Maximum zone-centre vibration frequency of KCl (CsCl type) as a function of share of Cl replaced by Br

At which share of Cl replaced by Br does the maximum zone-centre vibration frequency of KCl (CsCl type) reach 125.8 cm⁻¹, to within 2.0 cm⁻¹? Calculations with PBEsol in VASP 6.6.1 answer this. The available settings are 0, 25, 50, 75 and 100 %, and no others.

The search begins at 0 %, which gives 148.3 cm⁻¹. Since the first run sat at the edge of the available settings and its value was too high, the remaining settings all lie on one side. Of these, 25 % is tried next and gives 141.0 cm⁻¹. A straight line through the last two runs reaches the target at about 77 %. The nearest available setting, 75 %, gives 125.7 cm⁻¹. The result is within the tolerance. The search is complete after three runs.